This search goes through 10 crystals that contain tantalum one at a time, calculating the minimum direct gap with PBE in VASP, until one reaches 3.26 eV within 0.09 eV.

Earlier calculations give the volume per atom of each candidate:

```
candidate,volume per atom (Å³)
Ca2TaBiO6 (Pmm2),17.12
ScTaO4 (I4_1/a),11.21
TaBO4 (I4_1/amd),9.08
LiTaO3 (P6_322),10.06
RbNaTa2O6 (P4/mmm),13.03
TaHO3 (R-3),12.36
Ca4TaNbAl2O12 (I4/mmm),11.84
Ba2LaTaO6 (R-3),16.58
Sr2ScTaO6 (P4/mmm),13.66
TaNbO5 (Cmmm),19.19
```

Going by earlier results for crystals that contain tantalum, candidates with a larger volume per atom should mostly have a smaller minimum direct gap, so the choice is made on that basis.

We began with TaBO4, which gives 3.49 eV. That is too high, so next is a crystal with a larger volume per atom: LiTaO3, at 10.06 Å³. It gives 3.29 eV. So this is the one, and the search is complete after two runs.